Screening of crystals of four elements for a target effective hole mass

The question addressed is which of 11 crystals of four elements has an effective hole mass of 1.654 mₑ, within 0.080 mₑ. The effective hole mass is calculated one candidate at a time with PBEsol in VASP 6.6.1. The following table lists the band gap of the candidates, taken from earlier calculations.

```
candidate   structure  band gap (eV)
Ca2ZrGeO6        Amm2           2.87
LiHf2BiO6          R3           3.05
K2Be2SbAs       P-6m2           0.46
Y2AlIn2N5        R-3m           1.36
Al2GaIn2P5         C2           1.57
Zn4Te2SeS       P-42m           0.91
Al2GaBN4         Pmm2           2.62
LaLuAl2O6          Pm           2.14
YScP2O8         I-4m2           4.35
CaMgSi2P4         I-4           1.00
ZrTiSn2O6        I4mm           1.42
```

The selection is guided by a trend seen in earlier results for crystals of four elements: where the band gap is larger, the effective hole mass is mostly larger as well.

A first calculation was made for Y2AlIn2N5, giving 0.622 mₑ. The value is too low. The search moves to a larger band gap. For Al2GaBN4, with 2.62 eV, the result is 0.700 mₑ. To bring the result up, a candidate with a larger band gap is needed. The next calculation is for LiHf2BiO6, with a band gap of 3.05 eV, and gives 2.241 mₑ. A linear estimate from the last two results places the target near a band gap of 2.89 eV. The closest remaining candidate is Ca2ZrGeO6, at 2.87 eV, for which 1.661 mₑ was obtained. This is the crystal that was looked for, and no further candidates are examined. In total, four runs were required.